## Setting the volume per atom of TiSiP2I2 (Pm) through the pressure

Calculations with r2SCAN+D3(BJ) in VASP 6.6.1 are used to find at which pressure the volume per atom of TiSiP2I2 (Pm) comes to 24.406 Å³, within 0.200 Å³. Only the settings 0, 0.5, 1 and 2 GPa can be used.

A first calculation at 0 GPa yields 26.363 Å³. The value so far is too high. Since pressure lowers the volume per atom, the next setting is 1 GPa. It gives 24.999 Å³.

The last step went the right way but not far enough. The next run is at 2 GPa. It gives 24.029 Å³. Between 1 GPa and 2 GPa there is no further setting to try. Their results enclose 24.406 Å³, yet neither is within the tolerance. The closer one is 2 GPa, at 24.029 Å³. A linear estimate places the target near 1.61 GPa.